Here we search for the biaxial strain in the (0001) plane at which the volume per atom of HfTi4CN4 (R3m) equals 9.268 Å³ to within 0.010 Å³, using GFN1-xTB in tblite 0.8.0. We can only run the calculation at -2.25, -1.5, -0.75 and 0 %.

At -0.75 %, the first run gives 9.438 Å³. The value so far is too high. Since stretching a crystal usually gives it more volume, the next setting to try is -1.5 %, which gave 9.351 Å³. Drawing a straight line through the last two results puts the target at about -2.22 %. We run at -2.25 %, the closest setting available, and get 9.264 Å³. With that, the result is within the tolerance and the search is done.